The search concerns LaFeSi (P4/nmm): which strain along [110] under uniaxial stress gives a mean nearest-neighbour distance of 2.5285 Å, within 0.0004 Å? It is carried out with PBEsol in the unnamed code. No settings other than -1, -0.5, 0, +0.5 and +1 % are available for runs.

The first run is made at −1 %. Result: 2.5265 Å. So far the result is too low. It is known that stretching a crystal usually moves its atoms apart. The next setting was therefore −0.5 %, which gave 2.5284 Å. The target is reached within the tolerance, and the search is stopped.